# Selecting crystals of space group P6_3mc by their minimum direct gap: a worked example

Which of 9 crystals of space group P6_3mc has a minimum direct gap of 1.71 eV, within 0.08 eV? The minimum direct gap is calculated for one candidate at a time with PBEsol in GPAW 26.7.0. All structures had first been relaxed with PBE. The properties were then calculated with another method.

Below, the candidates are listed together with their mean atomic mass, which is known beforehand.

\begin{tabular}{lr}
\hline
candidate & mean atomic mass (u) \\
\hline
MgZnSe2 & 61.9 \\
MgCdSe2 & 73.7 \\
MgHgSe2 & 95.7 \\
CdHSeCl & 57.0 \\
HfC & 95.3 \\
GeSiC2 & 31.2 \\
K6ZnTe4 & 73.7 \\
Cd2SeS & 84.0 \\
GaPb3PO7 & 69.5 \\
\hline
\end{tabular}

Among crystals of space group P6_3mc, a higher mean atomic mass mostly goes with a smaller minimum direct gap, as earlier results show. We use this to choose among the candidates. Candidate 1 is GeSiC2, with a calculated minimum direct gap of 3.17 eV. The result is above the target. The next choice is a crystal with a higher mean atomic mass: MgZnSe2, at 61.9 u. It gives 1.43 eV. Linear estimate: a mean atomic mass of about 57.0 u. Nearest candidate left: CdHSeCl, with 57.0 u. Result: 1.66 eV. This result is within the tolerance, so this is the crystal being sought.